You vary the biaxial strain in the (0001) plane for Co5Cu3 (P-6m2) until its strain normal to the plane comes to 0.97 % within 0.20 %. The calculations run in SevenNet 0.13.0 with SevenNet-l3i5. You can run the calculation only at -2.4, -1.2, +1.2 and +2.4 %.

The first run, at +1.2 %, gives -0.87 %.

The current value is too low. From physics we know that a crystal that is stretched in a plane usually gets thinner across it, so -1.2 % is the sensible next choice. It yields 0.85 %.

That meets the target within the tolerance. The search ends here, after two runs.